**Finding the biaxial strain in the (0001) plane for a set minimum direct gap in Al2O3 (R-3c)**

Here, r2SCAN+D3(BJ) calculations in GPAW locate the biaxial strain in the (0001) plane that gives Al2O3 (R-3c) a minimum direct gap of 6.5 eV to within 0.1 eV. The calculations use crystal structures relaxed beforehand with another method, PBE. Runs are possible at -2, -1, 0, +1 and +2 % only.

A first run at 0 % returns 6.9 eV. Too high so far. Since one run cannot show the direction, the search tries -2 % next, which gives 7.3 eV. By a linear estimate from the last two runs, the target lies at about +2.0 %. At the nearest setting, +2 %, the result is 6.2 eV. A linear estimate from the last two runs puts the target near +0.9 %. The run at +1 %, the closest setting available, gives 6.5 eV. With this result inside the tolerance, the search concludes after four runs.